Which of 10 crystals of space group P4mm has a transverse speed of sound of 2.27 km/s, within 0.06 km/s? The transverse speed of sound is calculated with PET-OMat-S in UPET, one candidate at a time.

Volume per atom for each candidate, from earlier calculations:

| candidate | volume per atom (Å³) |
|---|---|
| Ba2TiSnO6 | 14.11 |
| TiCoRuW | 14.02 |
| CuPtIrRu | 14.02 |
| Zr2TaWN2 | 14.71 |
| KNaLi2Se2 | 22.96 |
| TiAlCoIr | 13.56 |
| V2CrWN2 | 10.53 |
| TaNbW2 | 17.12 |
| Ni2Ir2SiGe | 13.07 |
| Al6Ni2PtRh3 | 13.25 |

Earlier results for crystals of space group P4mm show that those with a larger volume per atom mostly have a lower transverse speed of sound. Used this to choose the next candidate.

For Al6Ni2PtRh3, taken first, the calculated transverse speed of sound is 2.92 km/s.

Going to a larger volume per atom because the value is too high: Zr2TaWN2, volume per atom 14.71 Å³, result 2.27 km/s.

This is the crystal sought (target 2.27 km/s). Search stopped after two runs.